## Reaching a target minimum direct gap in ZrTiN2O (Cc) by adjusting the biaxial strain in the (001) plane

At what biaxial strain in the (001) plane does the minimum direct gap of ZrTiN2O (Cc) come to 1.83 eV, within 0.01 eV? Calculations with PBE in VASP answer this. The available settings are limited to -3, -2, -1 and 0 %.

The first calculation is done at -2 %. It comes out at 1.92 eV.

That is too high, and a single run doesn't tell us which way to go, so a second run is made at 0 %. It gives 1.84 eV. This lies within the tolerance around the target of 1.83 eV, and the search stops after two runs.